For 10 crystals that contain oxygen, a minimum direct gap of 2.08 eV is sought, within 0.10 eV. One candidate at a time is calculated, using PBE in the unnamed plane-wave code. The formation energy of each candidate is known from earlier calculations. The values are listed below.

```
candidate,formation energy (eV/atom)
Mg4CdO5 (R-3m),-2.31
Na3PO4 (I-42m),-2.15
BaSrZrHfO6 (P2/m),-3.29
ZrHfSiGeO8 (I-4),-2.78
V2Ag4O7 (P-3m1),-1.15
HfSnO4 (I4_1md),-2.50
HfAl2PbO6 (P4/mmm),-2.44
NaAgO (P-42m),-0.62
MgCo2O4 (Pmmn),-1.47
CaSn2PbO6 (P4/mmm),-1.68
```

Earlier results for crystals that contain oxygen show that those with a higher formation energy mostly have a smaller minimum direct gap. This is used to guide the choice. The search begins with MgCo2O4. It gives 0.65 eV. The value is too low. The next candidate, Mg4CdO5, has a lower formation energy (-2.31 eV/atom). For it, 2.37 eV is obtained. A straight line through the last two results puts the target at a formation energy of about -2.17 eV/atom. Of the crystals left, Na3PO4 comes nearest, with -2.15 eV/atom. It gives 4.00 eV. Against the rule of thumb, Na3PO4 led away from the target. Clearly, the formation energy does not decide everything. Further candidates are tried. A value above the target calls for a crystal with a higher formation energy. The choice falls on CaSn2PbO6 (-1.68 eV/atom), which yields 2.15 eV. This is the crystal that was looked for, and the search ends.